ZrHfNbN3 (P-3m1): finding the biaxial strain in the (0001) plane that gives the wanted density

The task is to find the biaxial strain in the (0001) plane that brings the density of ZrHfNbN3 (P-3m1) to 9.761 g/cm³, within 0.030 g/cm³. Calculations with PET-OMat-S in UPET 0.3.1 answer it. At present the workflow accepts just the settings -3, -1.5, 0, +1.5 and +3 %.

The first run, at 0 %, gives 9.650 g/cm³.

The result so far is too low. Since stretching a crystal usually lowers its density, the search moves to -3 %, which gives 9.919 g/cm³.

A straight line through the last two runs reaches the target at about -1.2 %. The nearest available setting is -1.5 %, and it gives 9.779 g/cm³.

This falls within the tolerance, which completes the search in three runs.